The question considered here is at which pressure the mean nearest-neighbour distance of MgPbF6 (P4/mmm) reaches 2.0474 Å, to within 0.0030 Å. It is answered by calculations with PBEsol in GPAW 26.7.0. It should be understood that results can be obtained solely at 0, 1.5, 3, 4.5 and 6 GPa.

At 0 GPa, the starting point, the result is 2.0637 Å. The value obtained so far is too high. Since pressure usually brings the atoms closer together, the next run is made at 3 GPa, which gives 2.0352 Å. A straight line through the last two runs reaches the target at about 1.7 GPa. The nearest available setting is 1.5 GPa, which gives 2.0493 Å. This value lies within the tolerance, so no further runs are needed.

The runs described above are listed below in the order in which they were carried out.

| pressure (GPa) | mean nearest-neighbour distance (Å) |
|---|---|
| 0 | 2.0637 |
| 3 | 2.0352 |
| 1.5 | 2.0493 |